Adjustment of share of Te replaced by S to a target Young's modulus in Cd4Te3Se (Amm2)

For Cd4Te3Se (Amm2), the share of Te replaced by S is sought at which the Young's modulus equals 77.13 GPa within a tolerance of 2.00 GPa. The calculations use Stillinger-Weber in LAMMPS. At settings other than 0, 33.3, 66.7 and 100 %, no runs could be done.

A first run is made at 0 %. It gives 56.73 GPa.
At the outermost setting the first result falls short of the target. The remaining candidates all lie on one side of it, so 33.3 % follows, with the result 64.59 GPa.
A linear estimate from the last two results places the target near 86 %. The run is made at 100 %, the closest available setting, and yields 95.21 GPa.
Drawing a straight line through the two most recent results gives an estimate of about 61 %. At the nearest available setting, 66.7 %, the value is 78.27 GPa.
The result 78.27 GPa at 66.7 % lies within the tolerance. The search ends after four runs.